The goal here is to find, among 11 crystals of two elements, one with a Fermi velocity of 3.1 ×10⁵ m/s, within 0.2 ×10⁵ m/s. Candidates were calculated one after another with LDA in VASP 6.6.1. The crystal structures were relaxed beforehand with PBE+D3(BJ), a different method from the one used for the values here.

For each candidate the mean atomic mass is already known. It is listed here.

```
candidate  structure  mean atomic mass (u)
NbS2             R3m                  52.3
VO2        CdI2 type                  27.6
ZrTe2      CdI2 type                 115.5
VSe2       CdI2 type                  69.6
PdBi2         I4/mmm                 174.8
TaS2             R3m                  81.7
CoO2       CdI2 type                  30.3
VS2        CdI2 type                  38.4
NbSe2            R3m                  83.6
TaS2            R-3m                  81.7
TiTe2      CdI2 type                 101.0
```

For crystals of two elements, previous calculations suggest a simple rule: where the mean atomic mass is higher, the Fermi velocity is mostly higher. The next candidate is picked accordingly. The first candidate is ZrTe2, whose Fermi velocity comes out at 5.4 ×10⁵ m/s. That is too high, so a crystal with a lower mean atomic mass comes next: VSe2, with a mean atomic mass of 69.6 u. It gives 3.0 ×10⁵ m/s. The search is finished: this is the crystal that was sought, found after two runs.